At which biaxial strain in the (0001) plane does the strain normal to the plane of ZnPbNCl (P3m1) reach -1.4 %, within 0.1 %? We answer this with calculations using rev-vdW-DF2 in Quantum ESPRESSO 7.5. The available settings are -3, -1.5, +1.5 and +3 %. Values between them cannot be run.

The first run, at -1.5 %, gives 0.7 %. The next run uses +1.5 % and gives -0.7 %. This choice follows from two facts: the value so far is too high, and a crystal that is stretched in a plane usually gets thinner across it. A straight line through the last two runs reaches the target at about +3.0 %. The nearest available setting is +3 %, and it gives -1.4 %. This is within the tolerance, so the search ends.